The search covers 8 crystals of space group P-31m, looking for a density of 6.1 g/cm³ within 0.1 g/cm³, and each candidate is calculated individually with r2SCAN+D3(BJ) in VASP.

Each candidate comes with a known mean atomic mass, listed here.

```
candidate	mean atomic mass (u)
SiBiTe3	123.97
InSiTe3	105.14
GeBiTe3	132.88
CaAs2O6	31.77
SrBi2S6	77.55
ZrHf2S6	71.17
InGeTe3	114.05
Zr2PtS6	63.32
```

For crystals of space group P-31m, earlier results show that the density is mostly higher where the mean atomic mass is higher, so the search follows that trend.

The search begins with Zr2PtS6, for which the density is 4.8 g/cm³. As the result lies below the target, the search continues with SiBiTe3, where the mean atomic mass is higher at 123.97 u, and obtains 6.1 g/cm³. That matches the target of 6.1 g/cm³, and the search ends after two runs.